**Finding the biaxial strain in its plane that gives BSb (single layer) the mean nearest-neighbour distance we want**

We want the biaxial strain in its plane at which the mean nearest-neighbour distance of BSb (single layer) reaches 2.1621 Å, within 0.0030 Å, and we find it with r2SCAN calculations in GPAW 26.7.0. The settings we can actually compute are -1, 0, +1 and +2 %, and that is the full list.

At 0 %, our first calculation gives 2.1393 Å.

Right now we are too low. Here the physics helps: stretching a crystal usually moves its atoms apart. That points us to +1 %, which gives 2.1607 Å. Close enough: the result sits within the tolerance, so the search ends here.